We calculate the mean nearest-neighbour distance of 14 crystals of space group P3m1 one by one with PBEsol in VASP until one reaches 2.8914 Å within 0.0400 Å. The mean atomic mass of each candidate is already known and appears in the following table.

| candidate | mean atomic mass (u) |
|---|---|
| Cd5HgSe4S2 | 95.22 |
| AlGaSb2N4 | 49.53 |
| Al3Ga3As2N4 | 41.33 |
| ScAl2BN4 | 20.72 |
| SrMgCuBi2 | 118.69 |
| Cd3TeSe2 | 103.80 |
| MgHg2O3 | 78.91 |
| MgZn2HgS4 | 60.49 |
| TiTa2AlC2 | 76.80 |
| NaAg2IBr2 | 87.57 |
| ZrHfSi4N6 | 38.84 |
| LaAgTeO | 97.59 |
| Cd3Hg3TeS5 | 102.24 |
| MgCd5Te4Se2 | 104.56 |

Among crystals of space group P3m1, a higher mean atomic mass mostly goes with a larger mean nearest-neighbour distance, according to earlier results. The search uses this to pick the next candidate.

Our first calculation, for LaAgTeO, gives a mean nearest-neighbour distance of 2.4269 Å. This is too low, so we turn to a crystal with a higher mean atomic mass: SrMgCuBi2, with 118.69 u, which gives 2.9058 Å. With this value within the tolerance, the search has found its crystal after two runs.